## Finding the biaxial strain in the plane normal to [001] at which Pt (fcc) reaches a target volume per atom

We determine at what biaxial strain in the plane normal to [001] the volume per atom of Pt (fcc) comes to 15.09 Å³ within a tolerance of 0.01 Å³. The calculations are carried out with r2SCAN in the unnamed code. The setup permits computations at -3.17, -2.23, -0.31 and 0 %, and no further settings are included in the series.

We begin at -0.31 %, where the calculation yields 15.28 Å³.

As the current result is too high and stretching a crystal usually gives it more volume, the search continues on the side this indicates, with -2.23 %. That run gives 15.09 Å³.

This lies within the tolerance around the target of 15.09 Å³, so the search ends here after two runs.